The band gap of AlInAs2 (R3m) should reach 0.78 eV, within 0.02 eV. The pressure needed for this is found from WC calculations in FLEUR. Before these calculations, the structures had been relaxed with PBEsol. Calculations are available only at the following settings: 0, 2, 4 and 8 GPa.

The run at 0 GPa comes first and gives 0.48 eV.
Because the first setting lay at the limit of the range and the value came out too low, only one side is left to search. The run at 2 GPa gives 0.64 eV.
A straight line through the two latest runs gives about 3.8 GPa. Rounded to the nearest setting, 4 GPa, the run yields 0.79 eV.
The result meets the target of 0.78 eV within the tolerance, so no further run is needed. The search took three runs.